Of 11 point defects in crystals that contain aluminium, we looked for one with a defect formation energy of 3.16 eV to within 0.20 eV, calculating the defect formation energy with PBE in GPAW for one candidate at a time. From earlier calculations, the candidates had the following values of maximum shift of a host atom:

```
candidate	crystal structure	defect	max. shift of a host atom (Å)
Li2AlGaTe4	I-4	Al vacancy, cell of 31 atoms	2.74
AlB2N3	Cm	N vacancy (next to 2 B), cell of 29 atoms	0.45
AlGa7As8	Cm	Ga vacancy (site 1 of 5), cell of 31 atoms	0.23
ScAlN2	P-4m2	Sc vacancy, cell of 31 atoms	0.24
AlInCu2Se4	I-4	In vacancy, cell of 31 atoms	0.18
Al4GaAs5	Imm2	As-on-Al antisite (site 2 of 2), cell of 30 atoms	0.14
AlGaH6	Imma	H vacancy (next to 2 Ga), cell of 31 atoms	0.07
TaNbAl6	C2/m	Al vacancy (next to 8 Al, 3 Nb and 1 Ta), cell of 23 atoms	0.13
Al3Cu	P4/mmm	Al-on-Cu antisite, cell of 32 atoms	0.10
Be4AlCu	Imm2	Be-on-Al antisite, −4.5% biaxial strain in the (110) plane, cell of 36 atoms	0.06
TiAl4	Immm	Al-on-Ti antisite, cell of 35 atoms	0.08
```

Among point defects in crystals that contain aluminium, earlier results had shown that the defect formation energy was mostly higher where the maximum shift of a host atom was larger. We used this to pick candidates.

The first candidate was the Sc vacancy in ScAlN2, with a defect formation energy of 8.59 eV. The result was above the target, so the Be-on-Al antisite in Be4AlCu came next, at a smaller maximum shift of a host atom of 0.06 Å. It gave -0.22 eV. A linear estimate from the last two results gave a maximum shift of a host atom of about 0.13 Å. The closest remaining candidate was the Al vacancy in TaNbAl6 (0.13 Å), which gave 2.64 eV. To bring the value up, we picked the Ga vacancy in AlGa7As8, with a larger maximum shift of a host atom of 0.23 Å, and obtained 3.12 eV. That matched the target of 3.16 eV, so the search stopped after four runs.